Using LDA in VASP 6.6.1, we calculate the band gap of CaGeH2O4 (I-42d) at several settings of the pressure, looking for the one that gives 4.44 eV within 0.01 eV. Runs are available at 0, 3, 6 and 9 GPa and at no other settings.

To begin, we try 0 GPa. The result is 4.17 eV.

The value from the first run, made at the end of the range, is too low. The remaining settings all lie on one side, so 6 GPa comes next. It yields 4.35 eV.

Drawing a straight line through the last two results, we expect the target near 9.0 GPa. We run at 9 GPa, the closest setting we can use, and get 4.44 eV.

This is within the tolerance of the target, so the search ends here after three runs.